We look for the pressure that gives GeN2 (Pa-3) a density of 6.623 g/cm³, within 0.020 g/cm³, using PBEsol calculations in SIESTA 5.4.2. Runs can only be set up at the following settings: 0, 5, 10, 15 and 20 GPa.

We start at 20 GPa and obtain 6.827 g/cm³. So far the result is too high, and it is known that pressure raises the density. The search therefore continues with 15 GPa and obtains 6.726 g/cm³. The last two runs, joined by a straight line, point to about 9.9 GPa. At 10 GPa, the nearest setting available, the result is 6.619 g/cm³. With this, the result is within the tolerance and we stop after three runs.